The question is which of the 12 crystals that contain cadmium reaches a bulk modulus of 147.4 GPa within 4.0 GPa. Each candidate gets its own calculation with PBEsol in VASP 6.6.1.

Earlier calculations provide the mean nearest-neighbour distance of every candidate. The table shows them.

```
candidate	structure	mean nearest-neighbour distance (Å)
ZnCdSe2	R3m	2.4910
LiCdAg2	Heusler	2.8007
Cd4TeSeS2	Amm2	2.5818
ScInCdO4	R3m	2.1092
CdCoNiGe	P4mm	2.4988
CdSe	rock salt	2.8178
MgCd2C3N6	C2/m	1.5020
La2CdSnO6	P2_1/c	2.1461
Mg2ZnCdSe4	P3m1	2.5296
AlCd2AgTe4	I-42m	2.6941
Cd4HgSe4S	R3m	2.6063
CsCdSb	P4/nmm	3.2166
```

Among crystals that contain cadmium, those with a larger mean nearest-neighbour distance mostly have a lower bulk modulus. Earlier results show this. The search uses it.

The search starts with CdSe. The result is 72.0 GPa.

That is too low. The next candidate has a smaller mean nearest-neighbour distance. It is ScInCdO4, at 2.1092 Å, and it gives 146.3 GPa.

This is the crystal sought. The search took two runs.